## Memo: minimum direct gap requirement and candidate selection among crystals of three elements

To find which of 14 crystals of three elements reaches a minimum direct gap of 1.08 eV (within 0.05 eV), candidates were run one by one with TPSS in VASP. Structures used here had been relaxed beforehand with r2SCAN+D3(BJ).

Known values of mean atomic mass for all candidates are given in the following table.

\begin{tabular}{lr}
\hline
candidate & mean atomic mass (u) \\
\hline
Sn2Se3S (Cm) & 84.40 \\
Sn3Se4S2 (P3m1) & 81.79 \\
WMo3S8 (Imm2) & 60.68 \\
HfSn3S8 (C2/m) & 65.92 \\
Sn2SeS3 (C2/m) & 68.76 \\
In4Se3S (Cm) & 91.03 \\
PHF2 (P2\_12\_12\_1) & 17.49 \\
Sn4Se7S (Pm) & 88.31 \\
GaB3N4 (C2/m) & 19.77 \\
Sn2Se3S (Pc) & 84.40 \\
PtSnS4 (P3m1) & 73.67 \\
MgSn5O6 (Pm) & 59.49 \\
MoSeS (R3m) & 68.99 \\
Zr4Se7S (Pm) & 79.15 \\
\hline
\end{tabular}

Among crystals of three elements, a higher mean atomic mass has mostly gone with a smaller minimum direct gap in earlier results, and the search uses this as a guide.

First up is Sn2Se3S (Pc), at 0.93 eV. With the result too low, the search moves to Sn3Se4S2, whose mean atomic mass is 81.79 u, a lower value. It yields 1.09 eV. This is the crystal the search was looking for, so it ends here.